The task is to find, among 12 crystals of space group I4/mmm that contain sulfur, one whose density equals 6.060 g/cm³ within 0.100 g/cm³. Calculations with PBE in VASP 6.6.1 are done one candidate at a time. The mean atomic mass requires no new calculation. The table shows it for every candidate.

| candidate | mean atomic mass (u) |
|---|---|
| HgS2 | 88.2 |
| HfTi2S4 | 57.5 |
| MgCdS4 | 44.2 |
| CaS | 36.1 |
| Ge2S | 59.1 |
| Si3S | 29.1 |
| ZrSn2S3 | 70.8 |
| InGe3S2 | 66.1 |
| Ti5Si2S | 40.9 |
| BeTeS4 | 44.1 |
| RbS3 | 45.4 |
| MgCd3S4 | 61.2 |

We draw on earlier results for crystals of space group I4/mmm that contain sulfur. In these, a higher mean atomic mass usually comes with a higher density. The search is guided accordingly.

We begin with Ti5Si2S. The result is 3.921 g/cm³. This is too low. The next candidate should have a higher mean atomic mass. We take ZrSn2S3, with a mean atomic mass of 70.8 u. It gives 4.532 g/cm³. The value is too low. A higher mean atomic mass is called for, so HgS2 comes next (88.2 u). The result is 6.067 g/cm³. With this result the target is met. The search ends here.